At which pressure does the density of ZnCdO2 (P3m1) reach 6.783 g/cm³, within 0.050 g/cm³? PBEsol calculations in Quantum ESPRESSO 7.5 are used to find out. No settings other than 0, 5, 10 and 20 GPa can be run.

We start at 0 GPa and obtain 6.277 g/cm³. Because pressure raises the density, a value that is too low points to 5 GPa as the next setting. That run gives 6.531 g/cm³. The last two runs, joined by a straight line, point to about 10.0 GPa. At 10 GPa, the nearest setting available, the result is 6.762 g/cm³. This is within the tolerance, so the search ends after three runs.